Which of the crystals of four elements has the wanted effective hole mass

The aim is to find, among 11 crystals of four elements, one with an effective hole mass of 0.73 mₑ, within 0.03 mₑ. Candidates are calculated one at a time with PBEsol in the unnamed plane-wave code.

Values of the band gap from earlier calculations are collected below for all candidates.

```
candidate    structure  band gap (eV)
Ca2SiGeO6        Fm-3m          2.132
Y2Au2S3O            Pm          1.577
CaWPb2O6          I4/m          2.000
Ga2InAsP2           Cc          0.839
YAl2InN4         I-4m2          1.118
AlIn2BN4           I-4          1.435
ZnAlPSe            R3m          1.983
Al4GeSb2Te       I-42m          0.930
Al6SbAs4P         P3m1          0.511
AlGa2In3P6          Cm          1.102
Al3In2As2P3         Cm          0.969
```

Earlier results for crystals of four elements show that those with a larger band gap mostly have a larger effective hole mass, and this guides the choice. For the first candidate, Ga2InAsP2, the result is 0.14 mₑ. Too low. Next comes CaWPb2O6, whose band gap is larger at 2.000 eV, and it gives 0.73 mₑ. Here the result falls within the tolerance, identifying this crystal as the one looked for.